Biaxial strain in its plane needed for a chosen band gap in GeSn3Se7S (single layer)

At which biaxial strain in its plane does the band gap of GeSn3Se7S (single layer) reach 0.797 eV, within 0.006 eV? Calculations with SCAN in VASP 6.6.1 are used to find out. For the record, PBEsol was used to relax the crystal structures before these values were calculated. For this, the options are -1, 0, +1 and +2 %, with nothing outside that list.

Run one is at 0 % and comes out at 0.716 eV. Since the result is below the target and one run cannot show the way, the next run is at +2 %. It comes out at 0.794 eV. This result is within tolerance, and the search is done.